What pressure brings the lattice parameter a of Ti2MoN3 (P-3m1) to 2.959 Å, within 0.002 Å? This was settled by calculations with SCAN, using VASP 6.6.1. The answer has to be looked for among 0, 5, 10 and 20 GPa, since runs are possible at these settings only.

The first run, at 0 GPa, gave 2.974 Å. It is known that pressure usually shortens the lattice parameters. With the current value too high, the search was therefore moved to 5 GPa, where 2.959 Å was found. This agrees with the target of 2.959 Å within the tolerance. In total, two runs were made.